Our question concerns Ge (P4_32_12): for which share of Ge replaced by Si is its band gap equal to 1.71 eV, within a tolerance of 0.06 eV? We answer it by calculation, using GPAW with GLLB-SC. The crystal structures used here had previously been relaxed with r2SCAN. In the present case, a calculation can be run at 0, 33.3, 50, 75 and 100 % only.

Our starting point is 0 %, which gives 0.70 eV. With the first run at an end of the range and its result too low, the remaining candidates lie on one side. 33.3 % is run next and gives 1.24 eV.

The change went the right way but fell short. A further step, to 75 %, yields 1.72 eV. Since this value is close enough to the target of 1.71 eV, the search is complete. It took three runs.